Screening of crystals that contain rubidium by minimum direct gap

The task is to find a crystal with a minimum direct gap of 1.367 eV, within 0.200 eV, among 8 crystals that contain rubidium. Calculations run one by one with PBE in PySCF 2.15.1. Before these calculations, the geometries were relaxed with PBEsol. The table lists the mean atomic mass of all candidates, known beforehand.

```
candidate            mean atomic mass (u)
RbNbO3 (P4mm)                       45.27
CsRbSnF6 (P3m1)                     50.12
RbPbI2Br (P4/mmm)                  125.27
Rb2S (antifluorite)                 67.67
CsRbHfF6 (P3m1)                     56.76
CsRbTiF6 (P3m1)                     42.25
RbCl (rock salt)                    60.46
RbI (rock salt)                    106.18
```

For crystals that contain rubidium, earlier results link mean atomic mass and minimum direct gap. A higher mean atomic mass mostly means a smaller minimum direct gap. The next candidate is chosen on that basis. Candidate 1 is CsRbSnF6. The calculated minimum direct gap is 5.498 eV. That is too high. Next comes a crystal with a higher mean atomic mass: RbI, at 106.18 u. It gives 3.922 eV. The result is above the target. RbPbI2Br has a higher mean atomic mass (125.27 u) and is tried next. It gives 0.994 eV. End of search. The mean atomic mass of the wanted crystal should be between 106.18 u and 125.27 u. That estimate rests on the results and on the search rule. No untried candidate falls in this range. The closest result came from RbPbI2Br: 0.994 eV. Total: three runs.